The pressure is varied until the mean nearest-neighbour distance of TiSiO4 (P2/c) lies within 0.0020 Å of 1.7906 Å. The mean nearest-neighbour distance is obtained with PBEsol in VASP. Only the settings 0, 4, 8 and 16 GPa are available for calculation.

At 0 GPa, the first run yields 1.8126 Å. The search has so far given a value that is too high. We used the fact that pressure usually brings the atoms closer together to choose the next setting. That setting is 4 GPa. The result is 1.8016 Å. The last two runs, joined by a straight line, point to about 8.0 GPa. The closest available setting, 8 GPa, gives 1.7916 Å. The target is met within the tolerance. The search ends with this run.